Finding the strain along [010] under uniaxial stress that gives BiSCl (Pnma) a chosen band gap

At which strain along [010] under uniaxial stress does the band gap of BiSCl (Pnma) come to 1.89 eV, within 0.01 eV? The following runs with PBE+D3(BJ) in GPAW settle this. Runs are limited to -4.5, -3, -1.5 and 0 %, and no other setting can be chosen.

We start at 0 % and obtain 1.76 eV. Since the first run already sat at one end of the range and fell short, the search can only continue in one direction. The next run uses -1.5 % and returns 1.82 eV.

The linear estimate from the last two runs is about -3.2 %, so the next run is at -3 %, the nearest available setting. It gives 1.87 eV. Still short of the target after a step in the right direction, we go on to -4.5 %. The result is 1.93 eV. Since -4.5 % and -3 % are neighbours and their results enclose 1.89 eV without either being within the tolerance, no available setting satisfies the criterion. The closest result, 1.87 eV, comes from -3 %. A straight line drawn between the two results meets the target at about -3.5 %.